# Which biaxial strain in the (010) plane gives ZrTi2Pb3O9 (Pmm2) the required density

PBEsol calculations in VASP 6.6.1 locate the biaxial strain in the (010) plane that gives ZrTi2Pb3O9 (Pmm2) a density of 7.917 g/cm³, within 0.020 g/cm³. The setup permits calculations at -4.5, -3, -1.5 and 0 % and at no other settings.

At −1.5 %, the first run yields 8.083 g/cm³.

The current result is too high, and stretching a crystal usually lowers its density. The search therefore tries 0 % next and obtains 7.926 g/cm³. This lies within the tolerance around the target of 7.917 g/cm³, so the search stops after two runs.